**Finding the share of Mg replaced by Zn that gives Mg3CoF8 (C2/m) a target lattice parameter b**

At which share of Mg replaced by Zn does the lattice parameter b of Mg3CoF8 (C2/m) reach 6.172 Å, within 0.010 Å? You answer this with r2SCAN calculations in VASP 6.6.1. You can run the calculation only at 0, 33.3, 66.7 and 100 %.

Run one uses 100 % and returns 6.307 Å. The first value is too high, and the setting behind it already lies at the edge of the range. The remaining candidates all lie on one side, and 66.7 % comes next. It yields 6.252 Å. The last two runs, joined by a straight line, suggest about 18 %. The closest available choice is 33.3 %, and it yields 6.193 Å. The value moved toward the target but did not reach it. You continue to 0 % and get 6.139 Å. The target of 6.172 Å lies between the results for 0 % and 33.3 %, which are neighbours among the available settings. Neither result falls within the tolerance, so the search ends without a match. The closest is 33.3 % with 6.193 Å, and linear interpolation puts the target at about 20 %.